For CdO (wurtzite), we search for the strain along [11-20] under uniaxial stress that brings the mean nearest-neighbour distance to 2.2305 Å within 0.0004 Å. Each run is a PET-OMat-S calculation in UPET 0.3.1. For this question the available settings are -2, -1, 0, +1 and +2 %. Intermediate values cannot be run.

The search begins at 0 %, with a result of 2.2274 Å. The result so far is too low, and stretching a crystal usually moves its atoms apart. On that basis the search continues with +1 %, which returns 2.2289 Å. The last two points, joined by a straight line, suggest about +2.1 %. We take the nearest available setting, +2 %, which gives 2.2303 Å. This is within the tolerance, so the search ends here.